At what biaxial strain in its plane does LiBiCl4 (single layer) have a minimum direct gap of 3.125 eV, within 0.008 eV? PBE runs in Quantum ESPRESSO 7.5 are used to find out. At -1.5, -0.75, 0, +0.75 and +1.5 % a run is possible, and at no other setting.

Starting at -0.75 % yields 3.168 eV. Above target. A second run at -1.5 % is needed to see the direction, and it gives 3.209 eV.

From the last two runs, a linear estimate gives roughly +0.04 %. 0 % is the nearest setting on offer, and it yields 3.128 eV. That is within the tolerance of the target, so the search ends.